The goal is an in-plane stress of 2.67 GPa for ZrHfTiN3 (P-6m2), within 0.60 GPa. We vary the biaxial strain in the (0001) plane and calculate each setting with PBE in VASP. The workflow accepts only -1, -0.5, +0.5 and +1 % as settings, so the answer has to come from this list.

The first run, at +1 %, gives 5.82 GPa. The current value is too high. Physics tells us that more stretching needs more tensile stress. On that basis we pick -0.5 % next and get -3.04 GPa. From the last two runs, a linear estimate gives about +0.47 %. The nearest setting we can use is +0.5 %, and it gives 2.96 GPa. This meets the target of 2.67 GPa within the tolerance, which ends the search after three runs.

The following table collects the runs described above in the order in which they were carried out.

| strain (%) | in-plane stress (GPa) |
|---|---|
| 1 | 5.82 |
| -0.5 | -3.04 |
| 0.5 | 2.96 |